Which of the crystals of space group C2/m reaches the wanted minimum direct gap

Among 14 crystals of space group C2/m, the one with a minimum direct gap of 0.796 eV, within 0.090 eV, was sought by calculating one candidate after another with HSE06 in VASP 6.6.1. Before these calculations, all structures were relaxed with PBE+D3(BJ). The candidates are listed below together with their mean atomic mass, known in advance.

```json
[
  {"candidate": "Bi4Te4SeS", "mean atomic mass (u)": 145.74},
  {"candidate": "AlCl3", "mean atomic mass (u)": 33.33},
  {"candidate": "AgBiCl4", "mean atomic mass (u)": 76.44},
  {"candidate": "ZrHfS4", "mean atomic mass (u)": 66.33},
  {"candidate": "InSe", "mean atomic mass (u)": 96.90},
  {"candidate": "InS", "mean atomic mass (u)": 73.44},
  {"candidate": "ZrHf2Se6", "mean atomic mass (u)": 102.45},
  {"candidate": "ZnPTe3", "mean atomic mass (u)": 95.83},
  {"candidate": "MgHgS10", "mean atomic mass (u)": 45.46},
  {"candidate": "As2Te3", "mean atomic mass (u)": 106.53},
  {"candidate": "WTeS", "mean atomic mass (u)": 114.50},
  {"candidate": "NiPS3", "mean atomic mass (u)": 37.17},
  {"candidate": "As2Se3", "mean atomic mass (u)": 77.35},
  {"candidate": "HfSeS", "mean atomic mass (u)": 96.51}
]
```

Since earlier results for crystals of space group C2/m mostly pair a higher mean atomic mass with a smaller minimum direct gap, candidates were chosen with this in mind.

1. The first candidate is ZrHfS4, whose minimum direct gap comes out as 1.509 eV.
2. Being too high, the result leads to As2Se3, a candidate with a higher mean atomic mass of 77.35 u. Its calculation gives 1.112 eV.
3. Since the result lies above the target, the next candidate has a higher mean atomic mass. It is HfSeS, at 96.51 u, and it gives 1.128 eV.
4. That HfSeS moves the result away from the target shows that the mean atomic mass is not the only factor at work, and the search carries on. To bring the value down, the search moves to a higher mean atomic mass and takes ZrHf2Se6 (102.45 u), which gives 1.123 eV.
5. The value is too high, which points to a crystal with a higher mean atomic mass, and As2Te3, whose mean atomic mass is 106.53 u, yields 0.796 eV.

With a result of 0.796 eV, As2Te3 meets the target of 0.796 eV, and the search ends after five runs.